The question is at which biaxial strain in the (111) plane the minimum direct gap of MgS (rock salt) reaches 4.917 eV, within 0.030 eV. Calculations with G0W0@PBE in ABINIT 10.8.3 answer it. The structures used here come from an earlier relaxation with PBEsol. Only the settings 0, +0.75, +1.5 and +2.25 % are available for runs.

Starting at +0.75 % gives a value of 5.106 eV. The value is too high. One run gives no direction. The second run, at 0 %, yields 5.274 eV. By a linear estimate, the target lies near +1.59 %. The next run uses +1.5 %, which is nearest. It gives 4.936 eV. This value counts as a match for the target of 4.917 eV. The search ends here.